Tuning the mean nearest-neighbour distance of Al2NiCu (P4/mmm) by share of Al replaced by In

Using SIESTA with PBE, the search determines the share of Al replaced by In at which the mean nearest-neighbour distance of Al2NiCu (P4/mmm) equals 2.534 Å, within a tolerance of 0.006 Å. Calculations are limited to a fixed set of settings, namely 0, 25, 50, 75 and 100 %.

At 100 %, the starting point, the result is 2.754 Å. With the starting setting at the edge of what is available and its result above the target, the search can only proceed in one direction. It moves to 75 %, where the calculation returns 2.651 Å. From the last two points, a linear estimate places the target at roughly 47 %. The run at 50 %, the closest setting on offer, returns 2.644 Å. The last step moved the value in the right direction but not far enough, so the next run goes further, to 25 %, and gives 2.537 Å. Since the result falls inside the tolerance, the search is complete after four runs.